Task: among 12 crystals of space group I4_1/amd that contain oxygen, find one with a refractive index of 1.93 ± 0.02. Candidates are calculated one by one with PBEsol in VASP.

Values of minimum direct gap for the candidates are known from earlier calculations and are given in the following table.

| candidate | minimum direct gap (eV) |
|---|---|
| SiO2 | 6.743 |
| LuVO4 | 2.859 |
| CeO2 | 1.734 |
| YPO4 | 6.044 |
| BiVO4 | 2.503 |
| SnO2 | 1.864 |
| LaPO4 | 5.032 |
| GeO2 | 2.905 |
| MgZnO2 | 3.085 |
| ZrCO4 | 4.468 |
| LiLuO2 | 3.929 |
| MgCrO4 | 1.974 |

The selection was guided by earlier results for crystals of space group I4_1/amd that contain oxygen, according to which those with a larger minimum direct gap mostly have a lower refractive index.

First run, LuVO4: refractive index 2.12. Too high. Next is LiLuO2, whose minimum direct gap is larger (3.929 eV). Result: 1.94. This matches the target within the tolerance, and the search ends with this crystal.